**The density of AlNi (CsCl type) as a function of pressure**

The target is a density of 6.26 g/cm³ for AlNi (CsCl type), within 0.02 g/cm³. We calculate with MEAM in LAMMPS to locate the pressure that gives it. Runs are available at 0, 4, 8 and 12 GPa and at no other setting.

The first run, at 0 GPa, gives 5.97 g/cm³. The value so far is too low. Since pressure raises the density, the search moves to 4 GPa, which gives 6.12 g/cm³.

The linear estimate from the last two runs points to about 7.7 GPa, so we run at 8 GPa, the closest available setting. It yields 6.25 g/cm³. With this the search reaches 6.26 g/cm³ within the tolerance and stops.